The task was to find the pressure at which the lattice parameter a of YScAlN3 (Amm2) reached 4.4877 Å, within 0.0030 Å. This was answered with calculations using PBEsol in GPAW 26.7.0. Calculations were possible only at 0, 4, 8 and 12 GPa, so the search was restricted to these settings.

A first run was made at 0 GPa. It gave 4.5117 Å. The value at that point was too high. Since pressure usually shortens the lattice parameters, the next run used 4 GPa, which gave 4.4898 Å. With this result inside the tolerance, the search was complete after two runs.